A sequence of runs with r2SCAN+D3(BJ) in VASP is carried out to identify the strain along [010] under uniaxial stress at which the volume per atom of W4Te5S3 (Pm) equals 24.12 Å³ within 0.02 Å³. The settings considered here are restricted to -1, 0, +1 and +2 %.

A first calculation at +1 % gives 24.02 Å³. It is known that stretching a crystal usually gives it more volume. With the current value too low, the calculation was therefore repeated at +2 %, which yielded 24.12 Å³. The result is therefore sufficiently close to the target of 24.12 Å³, and no further runs were needed.